**Adjusting biaxial strain in the (100) plane to reach a target mean nearest-neighbour distance for ScTaGa2As2 (F222)**

Using GPAW with PBEsol, we determined which biaxial strain in the (100) plane brings the mean nearest-neighbour distance of ScTaGa2As2 (F222) to 2.6703 Å, allowing a deviation of 0.0010 Å. Runs are available at 0, +0.5, +1 and +1.5 % and at no other settings.

The first run, at +0.5 %, gives 2.6782 Å.

Because stretching a crystal usually moves its atoms apart, a result that is too high points towards 0 %. The calculation at that setting gives 2.6702 Å. With the target of 2.6703 Å now matched within the tolerance, the search ends after two runs.